The aim of this search is to find which of 11 crystals of four elements has an effective electron mass of 0.443 mₑ, within 0.020 mₑ. The effective electron mass is calculated for one candidate at a time with PBE in Quantum ESPRESSO. The candidates and their band gaps, as known from earlier calculations, are summarised below.

\begin{tabular}{lr}
\hline
candidate & band gap (eV) \\
\hline
Sr3HfTi2O9 (P4/mmm) & 1.769 \\
CaSn2PbO6 (P4/mmm) & 1.217 \\
GaInBN3 (Cm) & 1.243 \\
Mg2HfTiO6 (Fm-3m) & 1.139 \\
LaGa2BO6 (R32) & 1.200 \\
CsPbBrCl2 (P4/mmm) & 1.875 \\
ZrPbSeO2 (P4/mmm) & 1.048 \\
Li2MgTa2O7 (I4/mmm) & 2.228 \\
Zn4TeSe2S (I-42m) & 1.192 \\
CaYScO4 (I4mm) & 3.497 \\
BaCaTi2O6 (Amm2) & 2.317 \\
\hline
\end{tabular}

The choice among the candidates draws on earlier results for crystals of four elements, in which those with a larger band gap mostly also have a larger effective electron mass.

1. The first candidate is CaSn2PbO6, whose effective electron mass comes out as 0.225 mₑ.
2. As the value is too low, the search moved to a larger band gap, taking CsPbBrCl2 (1.875 eV). The outcome was 0.237 mₑ.
3. Because the result is too low, a candidate with a larger band gap followed, namely BaCaTi2O6 with 2.317 eV. The calculated value is 0.827 mₑ.
4. A straight line through the last two results places the target at a band gap of about 2.029 eV. Of the remaining candidates, Li2MgTa2O7 comes nearest, at 2.228 eV, and it gave 0.454 mₑ.

This identifies the crystal sought, and no further candidates need to be examined.